Target lattice parameter a within crystals of space group R3 that contain oxygen

Which of 10 crystals of space group R3 that contain oxygen has a lattice parameter a of 5.260 Å within 0.020 Å? Lattice parameter a is calculated one candidate at a time with SevenNet-l3i5+D3(BJ) in SevenNet 0.13.0. The candidates with their known mean atomic mass:

```
candidate,mean atomic mass (u)
HfTiZn2O6,45.31
Al3GaO6,24.67
ScAlO3,23.99
LaYScAlO6,39.57
MgCdGe2O6,37.80
ZrTiZn2O6,36.58
NaLiNbSbO6,34.06
ScGa2InO6,39.52
AlGaIn2O6,42.23
Y2ScInO6,43.36
```

Among crystals of space group R3 that contain oxygen, those with a higher mean atomic mass have mostly had a larger lattice parameter a in earlier results, which guides the search.

The first candidate, MgCdGe2O6, gives 5.088 Å. Below the target, so a higher mean atomic mass is tried next. Y2ScInO6, at 43.36 u, gives 5.630 Å. Linear estimate for mean atomic mass: about 39.56 u. Next LaYScAlO6, the nearest remaining at 39.57 u: 5.629 Å. The value is above the target, so the next candidate has a lower mean atomic mass. This is ScGa2InO6 (39.52 u), which gives 5.251 Å. Close enough to 5.260 Å, so this is the crystal sought.